The pressure at which the minimum direct gap of H5C9SClO (P-1) attains 1.170 eV, within 0.005 eV, was located by means of LDA calculations in VASP. The geometries were taken from earlier relaxations performed with HSE06+D3. Runs are available at 0, 0.5, 1 and 2 GPa and at no other settings.

An initial calculation at 0 GPa returned 1.271 eV. An extreme setting was used for the first run, and its value exceeded the target. The remaining candidates therefore all lay to one side of it. Moving to 0.5 GPa gave 1.239 eV. A linear estimate based on the last two runs places the target near 1.58 GPa. We therefore calculated at 2 GPa, the closest available setting, and obtained 1.172 eV. With this value inside the tolerance, the search was concluded.